## Searching crystals that contain carbon for a crystal with a chosen density

Among 11 crystals that contain carbon, the search looks for one whose density comes to 7.6 g/cm³, give or take 0.3 g/cm³, calculating candidates one by one with PBEsol in VASP 6.6.1.

For every candidate, the mean atomic mass is known in advance and given in the following table.

\begin{tabular}{lr}
\hline
candidate & mean atomic mass (u) \\
\hline
Si4SnC5 (Imm2) & 29.1 \\
Ta2NbC3 (C2/m) & 81.8 \\
SiC (NiAs type) & 20.0 \\
TiTaC2 (Pmmn) & 63.2 \\
TaVC2 (P4/mmm) & 64.0 \\
CrMoC2 (Pmm2) & 43.0 \\
Nb2VCN2 (C2) & 46.1 \\
V2SiC (R-3m) & 35.5 \\
TaVC2 (R-3m) & 64.0 \\
Mn4AlGaC2 (P-6m2) & 42.6 \\
Hf3Al2W3C4 (P3m1) & 99.1 \\
\hline
\end{tabular}

In earlier calculations on crystals that contain carbon, a higher mean atomic mass has mostly been accompanied by a higher density, which gives the search a sensible direction. The calculation begins with Hf3Al2W3C4 and returns 12.3 g/cm³. That is too high, so the next candidate should have a lower mean atomic mass: TiTaC2, with 63.2 u. It gives 10.0 g/cm³. A linear estimate places the target at a mean atomic mass of around 25.7 u, so the next candidate is Si4SnC5, whose mean atomic mass is 29.1 u. It gives 4.3 g/cm³. On a linear estimate from the last two results, the target lies at a mean atomic mass near 48.8 u. Nb2VCN2, with 46.1 u, is the closest of the remaining crystals and gives 7.6 g/cm³. With that, the target of 7.6 g/cm³ is met within the tolerance, and the search has found its crystal after four runs.